# The density across crystals of two elements and the crystal closest to a target

The task: find, among 9 crystals of two elements, a crystal whose density is 18.49 g/cm³ within 0.20 g/cm³. We run PBE in VASP, one candidate at a time.

Listed below is the known mean atomic mass for each of the candidates.

| candidate | structure | mean atomic mass (u) |
|---|---|---|
| Al3H2 | R-3m | 16.6 |
| PrSi3 | Cu3Au type | 56.3 |
| Nb8H | I-4m2 | 82.7 |
| Cu2H3 | Pmmm | 26.0 |
| Ir3B | Cu3Au type | 146.9 |
| B3I | I4/mmm | 39.8 |
| Nd4O | Cmmm | 118.6 |
| ZnS | Cmmm | 48.7 |
| Al2Tl | Pmmm | 86.1 |

The choice follows a trend seen for crystals of two elements. Earlier results show that a higher mean atomic mass mostly comes with a higher density.

We start with B3I: 4.53 g/cm³.

Below the target, so a higher mean atomic mass is next: Ir3B with 146.9 u. Result: 18.53 g/cm³.

That matches the target 18.49 g/cm³ within the tolerance, so this is the crystal we wanted.